**Which of the films that contain niobium had the surface energy we wanted**

Among 8 films that contain niobium, we looked for a crystal whose surface energy came to 1.220 J/m², to within 0.070 J/m², running PBE in VASP 6.6.1 for one candidate at a time. Earlier calculations had already given us the mean nearest-neighbour distance of all the candidates. They are listed here.

| candidate | crystal structure | film | mean nearest-neighbour distance (Å) |
|---|---|---|---|
| TaNbAsP(010) | Imm2 | 6.9 Å | 2.519 |
| NbMo2(100) | Fmmm | 4.8 Å | 2.551 |
| Nb2SiN3(10-10) | P-3m1 | 5.0 Å | 1.926 |
| Ti4NbN5(100) | I4/m | 10.2 Å | 2.037 |
| LaNbSi2O8(100) | I-4m2 | 3.5 Å | 1.732 |
| TaNb3N4(11-20) | P-6m2 | 6.0 Å | 2.069 |
| TaNb2C3(001) | Immm | 4.8 Å | 2.181 |
| TaNbMo3(11-20) | R3m | 9.1 Å | 2.680 |

Among films that contain niobium, earlier results showed a larger mean nearest-neighbour distance mostly going with a higher surface energy, and that guided which candidate we picked. Our first calculation was for Ti4NbN5(100) and gave a surface energy of 1.675 J/m². The value was too high. Next came Nb2SiN3(10-10), a crystal with a smaller mean nearest-neighbour distance (1.926 Å), and it gave 1.664 J/m². Since the result was above the target, we moved to a smaller mean nearest-neighbour distance and took LaNbSi2O8(100) (1.732 Å), which gave 0.699 J/m². Here is how this one ended. We were aiming for 1.220 J/m², and by then the results and the search rule had narrowed the mean nearest-neighbour distance to the range from 1.732 Å to 1.926 Å. None of the candidates still untried fell inside it, so the search stopped. The closest value came from Nb2SiN3(10-10), with 1.664 J/m².